The aim is to find the biaxial strain in the (0001) plane at which Ta2C (CdI2 type) has a density of 14.68 g/cm³, within 0.05 g/cm³. The density is calculated with PBEsol in VASP 6.6.1. For this search, runs are limited to -2.4, -1.2, 0, +1.2 and +2.4 %.

The first run, at 0 %, gives 15.18 g/cm³.

+2.4 % is chosen next because the value so far is too high and stretching a crystal usually lowers its density. It gives 14.67 g/cm³.

This meets the target of 14.68 g/cm³ within the tolerance, and the search is complete after two runs.